## CS2 (rutile): the pressure required for a prescribed minimum direct gap

To determine at which pressure the minimum direct gap of CS2 (rutile) comes to 3.84 eV (within 0.03 eV), we performed a series of HSE03 calculations with VASP 6.6.1. Prior to these calculations, all structures were relaxed with HSE06+D3. Runs can be carried out only at 0, 0.5, 1 and 2 GPa, with no intermediate settings.

Starting at 0.5 GPa, we obtain 3.61 eV. As the value falls short of the target and one run alone gives no indication of direction, we tried 1 GPa next and obtained 3.48 eV. From a straight line through the last two points, the target should lie at roughly −0.38 GPa. The run at 0 GPa, the nearest setting available, yields 3.83 eV. This value is within the tolerance, so the search ends after three runs.